Finding the pressure that gives MgZnO2 (R3m) a chosen minimum direct gap

We look for the pressure that brings the minimum direct gap of MgZnO2 (R3m) to 1.76 eV, within 0.01 eV, using PBE calculations in FLEUR. Only the settings 0, 3, 6 and 12 GPa are available for runs.

First run: 0 GPa, giving 1.65 eV. The value from the first run, taken at an end of the range, is too low. This leaves the settings on one side only, and 3 GPa comes next, giving 1.70 eV. By a straight line through the last two points, the target lies at about 6.6 GPa. 6 GPa is nearest and gives 1.76 eV. With 1.76 eV, the setting 6 GPa meets the target of 1.76 eV.

In order, the runs were as follows.

| pressure (GPa) | minimum direct gap (eV) |
|---|---|
| 0 | 1.65 |
| 3 | 1.70 |
| 6 | 1.76 |